At what strain along [001] under uniaxial stress does the volume per atom of Nb5Co4W (P4/mmm) reach 14.425 Å³, within 0.006 Å³? Calculations with PBEsol in the unnamed code answer the question. The calculations could be run only at -0.75, 0, +0.75 and +1.5 %.

The search begins at 0 %, which gives 14.342 Å³.

The result is too low. Basic physics says that stretching a crystal usually gives it more volume. This makes +1.5 % the sensible next setting. It returns 14.426 Å³. That counts as a match for 14.425 Å³. The search stops after two runs.